Runs with PBE in GPAW are used to find the biaxial strain in the (001) plane at which Zr3HfO8 (Amm2) reaches a volume per atom of 11.415 Å³. A deviation of up to 0.030 Å³ is accepted. Calculations are available only at -3, -2, -1 and 0 %.

The starting point is -3 %. There the value is 10.901 Å³. A result that is too low calls for a change of setting. The change is chosen because stretching a crystal usually gives it more volume. -2 % is taken next. It yields 11.062 Å³. By a straight line through the last two results, the target lies at about +0.2 %. Of the available settings, 0 % is nearest. It yields 11.414 Å³. The result matches the target of 11.415 Å³ within the tolerance. No further run is needed.